## Screening crystals that contain aluminium for a target band gap

Question: which of 12 crystals that contain aluminium has a band gap of 1.70 eV, within 0.08 eV? The band gap is calculated for one candidate at a time with RPBE in GPAW. Relaxation of the crystal structures had been carried out with PBEsol beforehand.

Listed below is the mean atomic mass of each candidate, known in advance.

```json
[
  {"candidate": "AlGaO3", "structure": "R3c", "mean atomic mass (u)": 28.94},
  {"candidate": "Ba2TaAlO6", "structure": "P4/mmm", "mean atomic mass (u)": 57.86},
  {"candidate": "Ga3AlAs4", "structure": "Pm", "mean atomic mass (u)": 66.98},
  {"candidate": "AlInAsP3", "structure": "P3m1", "mean atomic mass (u)": 51.61},
  {"candidate": "Al2CoPt", "structure": "P4/mmm", "mean atomic mass (u)": 76.99},
  {"candidate": "Al5InAg6O12", "structure": "P-31m", "mean atomic mass (u)": 45.37},
  {"candidate": "Al2In4Sb2AsP3", "structure": "Cm", "mean atomic mass (u)": 77.05},
  {"candidate": "AlGa3In4P8", "structure": "P3m1", "mean atomic mass (u)": 58.95},
  {"candidate": "GaAlP2", "structure": "R3m", "mean atomic mass (u)": 39.66},
  {"candidate": "AlP", "structure": "wurtzite", "mean atomic mass (u)": 28.98},
  {"candidate": "SrZrAl2O6", "structure": "P4/mmm", "mean atomic mass (u)": 32.88},
  {"candidate": "ScAlN2", "structure": "R-3m", "mean atomic mass (u)": 24.99}
]
```

Within crystals that contain aluminium, the mean atomic mass and the band gap have tended to move in opposite directions: those with a higher mean atomic mass mostly have a smaller band gap. This informs the choice.

First up is Ba2TaAlO6, at 0.91 eV.

With the result too low, the search moves to Al5InAg6O12, whose mean atomic mass is 45.37 u, a lower value. It yields 1.43 eV.

On a linear estimate, the target corresponds to a mean atomic mass of about 38.88 u. Running GaAlP2, the closest remaining candidate at 39.66 u, gives 1.68 eV.

Target of 1.70 eV met. This crystal is the one the search was after.